**Selection from crystals that contain caesium by bulk modulus**

Among 10 crystals that contain caesium, one with a bulk modulus of 14.63 GPa, within 2.00 GPa, was sought. Each candidate was calculated in turn with PBEsol in SIESTA. The candidates, with their volume per atom from earlier calculations, were as follows.

| candidate | structure | volume per atom (Å³) |
|---|---|---|
| Cs2MgZnF6 | Fm-3m | 14.79 |
| CsNa3Cl4 | Pm-3m | 29.60 |
| CsCdF3 | cubic perovskite | 17.73 |
| CsBr | CsCl type | 37.70 |
| Cs3As2Cl9 | P-3m1 | 28.09 |
| CsCdBr3 | cubic perovskite | 32.29 |
| Cs2SnF6 | Fm-3m | 20.16 |
| Cs2YAgF6 | Fm-3m | 19.21 |
| CsBi | P4/mmm | 38.19 |
| Cs3RbIBrCl2 | P4/mmm | 44.77 |

The candidates were ordered using earlier results for crystals that contain caesium: in those, a larger volume per atom mostly meant a lower bulk modulus. The first candidate was Cs3As2Cl9, with a bulk modulus of 20.84 GPa. This was too high, so a crystal with a larger volume per atom came next: CsCdBr3, whose volume per atom was 32.29 Å³. It gave 34.51 GPa. Against the rule of thumb, CsCdBr3 took the result further from the target. The volume per atom was clearly not the only factor, and the search continued. Being too high, the result pointed to a larger volume per atom. Cs3RbIBrCl2 (44.77 Å³) was calculated next and gave 14.88 GPa. This was the crystal that was sought, and the search stopped after three runs.